Search across 11 crystals of four elements. Target volume per atom: 18.327 Å³ ± 0.700 Å³. Each candidate is run with PET-OMat-S in UPET 0.3.1.

Available beforehand: mean atomic mass for every candidate.

```
candidate   structure  mean atomic mass (u)
Al7GaP4N4          Pm                    27
Hf2Nb3CN4          Cm                    70
FePb2TeSe2       P3m1                   126
Cr2AlGaO6          R3                    30
YNb3Mn3Ge6       P6mm                    74
YAlB2N4          P3m1                    24
Ca2MgCdO4        P3m1                    35
Zr4Co4Sb3P      P-43m                    83
Sr2PdTeO6        I4/m                    51
YScAl2N4         P2/m                    30
ZnCu2GeTe4      I-42m                    97
```

Guide for the selection: in earlier results for crystals of four elements, mean atomic masses and volumes per atom mostly rise together. Starting point YScAl2N4, result 10.781 Å³. The result is below target, so Hf2Nb3CN4, with a higher mean atomic mass of 70 u, is next. It gives 11.498 Å³. Result too low. Next candidate ZnCu2GeTe4, mean atomic mass 97 u, higher than before. Result 28.008 Å³. Linear estimate: mean atomic mass near 81 u. Zr4Co4Sb3P, at 83 u, is nearest among those left and gives 18.037 Å³. This crystal meets the target within tolerance. The search stops here.